**Setting the mean nearest-neighbour distance of PdPtSi (Pm) by varying the biaxial strain in the (001) plane**

We search for the biaxial strain in the (001) plane at which the mean nearest-neighbour distance of PdPtSi (Pm) equals 2.424 Å within 0.001 Å, using PBEsol in VASP. Runs can only be done at 0, +0.75, +1.5 and +2.25 %. Nothing in between is available.

Starting at +0.75 %, the calculation returns 2.436 Å. With the value too high and no trend from one run, the next calculation at +2.25 % gives 2.424 Å. The target of 2.424 Å is met within the tolerance, and the search finishes after two runs.